**Crystals that contain tungsten screened for minimum direct gap**

Among 8 crystals that contain tungsten, the target is a minimum direct gap of 3.23 eV to within 0.08 eV. Calculations use PBE in CP2K and treat one candidate at a time. All calculations used structures relaxed beforehand with LDA.

Already available is the mean atomic mass of every candidate, as shown below.

| candidate | mean atomic mass (u) |
|---|---|
| HfWO5 (Pmn2_1) | 63 |
| Sr3W2O9 (R-3c) | 55 |
| Cs4WTeO6 (P3) | 78 |
| Zn4WO7 (F-43m) | 46 |
| WSb2O6 (Aea2) | 58 |
| WBi2O6 (Aea2) | 78 |
| ZnCdW2O8 (P2) | 56 |
| TiZnWO6 (Cm) | 44 |

Earlier results for crystals that contain tungsten show that those with a higher mean atomic mass mostly have a smaller minimum direct gap. This guides the choice of candidates. First, Sr3W2O9 is calculated. Its minimum direct gap is 3.43 eV. The result exceeds the target. Moving to a higher mean atomic mass, we take WSb2O6 (58 u), which gives 1.30 eV. A straight line through the last two results puts the target at a mean atomic mass of about 55 u. Of the remaining crystals, ZnCdW2O8 comes nearest (56 u) and gives 3.02 eV. Based on the results so far and the search rule, the wanted crystal should have a mean atomic mass between 55 u and 56 u. None of the untried candidates lies in this range. The closest result was that of Sr3W2O9, at 3.43 eV.